# Setting the density of ReW3 (P2/m) by biaxial strain in the (001) plane

This section determines the biaxial strain in the (001) plane at which ReW3 (P2/m) has a density of 19.400 g/cm³, within 0.030 g/cm³, using PBEsol in GPAW. Runs are restricted to -1, 0, +1 and +2 %, and no intermediate settings can be computed.

The first run, at -1 %, gives 20.087 g/cm³. Because stretching a crystal usually lowers its density, a value that is too high calls for a move toward 0 %. The run there gives 19.862 g/cm³. According to a straight line through the last two runs, about +2.1 % should meet the target. The run at +2 %, the closest setting, gives 19.408 g/cm³. The target of 19.400 g/cm³ is met within the tolerance, and no further runs are needed.

All runs described above are listed below in the order in which they were made.

| strain (%) | density (g/cm³) |
|---|---|
| -1 | 20.087 |
| 0 | 19.862 |
| 2 | 19.408 |